Calculations with PET-MAD-S 1.6 in UPET 0.3.1 were made to find at which biaxial strain in the (10-10) plane the volume per atom of Cd2Sn2Se3S (R3m) would come to 24.24 Å³, with a tolerance of 0.05 Å³. Calculations could be performed at -1, 0, +1 and +2 %, and at these settings alone.

Starting at +2 %, the calculation gave 24.94 Å³. The value obtained so far was too high. Since stretching a crystal usually gives it more volume, the next run used 0 %, which gave 24.39 Å³. A straight line through the two most recent runs met the target at roughly −0.5 %. Since −1 % was the nearest available setting, it was taken next. It gave 24.15 Å³. −1 % and 0 % were neighbouring settings, and the target of 24.24 Å³ lay between their results, yet neither came within the tolerance. The closer was −1 %, with 24.15 Å³. A straight line between the two results reached the target at about −0.6 %.